We search 12 crystals that contain vanadium for a formation energy of −1.090 eV/atom, within 0.090 eV/atom, using PBE calculations in GPAW 26.7.0, one candidate after another.

The following table gives the mean atomic mass, which is known in advance for all candidates:

```
candidate           mean atomic mass (u)
VCo2NiSi2 (Pmc2_1)                    47
VN (P6_3/mmc)                         32
Ta2VN3 (P-62m)                        76
VB2 (P6/mmm)                          24
ZrVRu (P-62m)                         81
TaV (Cmmm)                           116
TaVSe5 (C2/m)                         90
VMoN2 (P3m1)                          44
ZrTiVN3 (P-3m1)                       39
VAlO4 (P6_3mc)                        24
MgV4O8 (F-43m)                        27
Nb4VC2N3 (P-6m2)                      49
```

In earlier results for crystals that contain vanadium, crystals with a higher mean atomic mass mostly show a higher formation energy. That is the rule used here to select candidates. First, MgV4O8 is calculated, giving −2.311 eV/atom. That is too low, so the next candidate should have a higher mean atomic mass: Ta2VN3, with 76 u. It gives −1.106 eV/atom. The search among the candidates therefore ends with this crystal, whose result lies within the tolerance.